**On the pressure required for a prescribed density of CrSb (NiAs type)**

For CrSb (NiAs type), the pressure is sought that yields a density of 8.420 g/cm³, with a tolerance of 0.050 g/cm³. Answers are obtained from PBEsol calculations carried out with the unnamed plane-wave code. Runs could be performed exclusively at 0, 5, 10 and 15 GPa, and no intermediate settings were considered.

A first calculation is made at 0 GPa, giving 7.476 g/cm³.

The current value is too low. As pressure raises the density, the appropriate next setting is 10 GPa, for which the calculation returned 8.167 g/cm³.

The straight line through the preceding two runs meets the target at roughly 13.7 GPa. At the nearest available setting, 15 GPa, the result is 8.448 g/cm³.

The value thus meets the target of 8.420 g/cm³ within the stated tolerance, and the search ends here after three runs.